### Search among crystals of space group P4/nmm for a target band gap

This section records a search among 13 crystals of space group P4/nmm for one with a band gap of 1.077 eV, within 0.090 eV. Each candidate was calculated in turn with rVV10 in the unnamed code.

I start from the formation energies obtained in earlier calculations, which the table below gives for each candidate.

| candidate | formation energy (eV/atom) |
|---|---|
| AgPbBrO | -0.813 |
| FeTe | 0.006 |
| SrSnBr4 | -1.613 |
| SnPbF4 | -2.453 |
| Pb2SeS | -0.630 |
| SiSnTe | 0.221 |
| CuSnO2 | -0.982 |
| AgPbSBr | -0.258 |
| MgSnS2 | -0.841 |
| SrCdPF | -1.888 |
| SnPbBr4 | -0.987 |
| SnPbCl4 | -1.203 |
| ZnGeSn2O4 | -1.302 |

I relied on a trend seen in earlier results for crystals of space group P4/nmm: where the formation energy is higher, the band gap mostly falls.

1. The first candidate is SnPbF4, and its band gap comes out as 3.309 eV.
2. Too high, so I looked for a higher formation energy and took MgSnS2 (-0.841 eV/atom). The result is 0.541 eV.
3. A straight line through the last two results puts the target at a formation energy of about -1.153 eV/atom. Of the remaining candidates, SnPbCl4 comes nearest, at -1.203 eV/atom. It gives 1.794 eV.
4. The linear estimate from the last two results is a formation energy of about -0.996 eV/atom. Among the remaining crystals, SnPbBr4 with -0.987 eV/atom is nearest, and its result is 1.072 eV.

I therefore take this crystal as the answer to the search, after four runs in total.